Calculations with LDA in SIESTA were run one candidate at a time to find which of 12 crystals that contain zinc gives a band gap of 1.563 eV within 0.100 eV.

The mean atomic mass was known for each candidate in advance:

| candidate | mean atomic mass (u) |
|---|---|
| BaZnAsF (P4/nmm) | 74 |
| Mg2Zn3TeS4 (R3m) | 50 |
| Mg2Zn3O5 (R3m) | 32 |
| Zn5Hg3SeS7 (P3m1) | 77 |
| ZnCdSe2 (R-3m) | 84 |
| ScZnGaO4 (R3m) | 35 |
| MgZn3S4 (Pmm2) | 44 |
| Zn2Cd3S5 (I4/mmm) | 63 |
| Zn3CdTe2S2 (P3m1) | 78 |
| MgZnPI (P3m1) | 62 |
| Ba2ZnN2 (I4/mmm) | 74 |
| Zn2Ga2Se5 (P-3m1) | 74 |

Earlier results for crystals that contain zinc showed that those with a higher mean atomic mass mostly had a smaller band gap. This trend was used to choose the next candidate.

The first candidate was Zn5Hg3SeS7, with a band gap of 0.346 eV. Since the value fell short of the target, Mg2Zn3TeS4 was chosen for its lower mean atomic mass of 50 u. The result was 0.200 eV. The result for Mg2Zn3TeS4 moved away from the target, contrary to the rule of thumb, so the mean atomic mass was not all that counted. The search continued. With the result too low, the search moved to a lower mean atomic mass: Mg2Zn3O5 (32 u), which gave 1.580 eV. This crystal matched the requirement, and the search ended after three runs.